Here we search for the shear strain between [11-20] and [1-100] that gives MoS2 (P6_3/mmc) a minimum direct gap of 2.177 eV, to within 0.002 eV. The calculations are done with non-SCC DFTB+LJ, using DFTB+ 25.1. These calculations did not relax the structures themselves. The structures had already been relaxed with PBE+D3(BJ). Only the following settings are open to us for calculations: 0, +1.5, +3 and +4.5 %. Any answer must come from one of these.

To start, we run the calculation at 0 %. It gives 2.182 eV. With +3 %, the next run gives 2.104 eV. We chose this setting because the first run, made at one end of the range, gave a value that was too high, which leaves only the settings on one side. The target lies between the results at 0 % and +3 %, so the next run is at +1.5 %, which lies between them. It gives 2.178 eV. We have reached 2.177 eV within the tolerance, and the search ends here.